In this protocol the strain along [001] under uniaxial stress is varied until the mean nearest-neighbour distance of MgCr2O4 (Cmcm), calculated with PBE in Quantum ESPRESSO, matches 1.996 Å within 0.001 Å. Within the present set of calculations, the setting can take only the values -1, -0.5, 0, +0.5 and +1 %, and values in between are not accessible.

The first run, at 0 %, gives 1.994 Å. As the current result is too low and stretching a crystal usually moves its atoms apart, the search continues on the side this indicates, with +1 %. That run gives 1.998 Å. A linear estimate based on the two latest runs puts the target near +0.50 %. Running at +0.5 %, the nearest available setting, we obtain 1.996 Å. This lies within the tolerance around the target of 1.996 Å, so the search ends here after three runs.